Which pressure gives C (diamond) a mean nearest-neighbour distance of 1.5312 Å? We accept results within 0.0005 Å. The calculations use UPET 0.3.1 with PET-OMAD-S+D3(BJ). Only a fixed set of settings can be used. These are 0, 2, 4, 6 and 8 GPa.

We begin with 0 GPa and obtain 1.5345 Å. From physics we know that pressure usually brings the atoms closer together. The current value is too high, so we move to 2 GPa. The result is 1.5322 Å.

We moved the right way but not far enough. At 4 GPa we get 1.5299 Å. The search ends without a match. The settings 2 GPa and 4 GPa are next to each other, and 1.5312 Å lies between their results. Both miss the tolerance. 2 GPa comes closest, at 1.5322 Å. Linear interpolation between the two gives about 2.9 GPa.